**Finding the biaxial strain in the (0001) plane that gives Sn4TeS7 (P3m1) a target density**

At which biaxial strain in the (0001) plane does the density of Sn4TeS7 (P3m1) reach 4.54 g/cm³, within 0.01 g/cm³? Calculations with r2SCAN+D3(BJ) in the unnamed code answer this. Calculations are available only at the following settings: -1.5, 0, +1.5 and +3 %.

At 0 %, the result is 4.67 g/cm³. The value so far is too high. Since stretching a crystal usually lowers its density, the next run moves to +3 %, which gives 4.54 g/cm³. Here the result meets the tolerance, and the search ends.